Runs with PBEsol in GPAW are used to determine the biaxial strain in the (0001) plane at which ZrHf (WC type) has a mean nearest-neighbour distance of 3.130 Å, within 0.001 Å. Results can only be obtained for -1, 0, +1 and +2 %.

The first run, at +2 %, gives 3.115 Å. With the first result too low at an end of the range, only one side of the settings was left to try. Setting +1 % came next and yielded 3.120 Å. On a linear estimate from the two latest runs, the target lies near −1.0 %. The nearest setting is −1 %, giving 3.130 Å. That is close enough to the target of 3.130 Å, and the search stops after three runs.